Which biaxial strain in the (001) plane gives Mn3GaN (Pm-3m) a density of 8.3 g/cm³, within 0.1 g/cm³? We answer this with PBEsol calculations in Quantum ESPRESSO. The answer has to come from a fixed set of settings, because runs are possible only at -3, -1.5, 0 and +1.5 %.

A first calculation at -1.5 % gives 8.1 g/cm³. So far the result is too low. We know that stretching a crystal usually lowers its density. This points us to -3 %, and the run there gives 8.3 g/cm³. With this value inside the tolerance, the search is complete after two runs.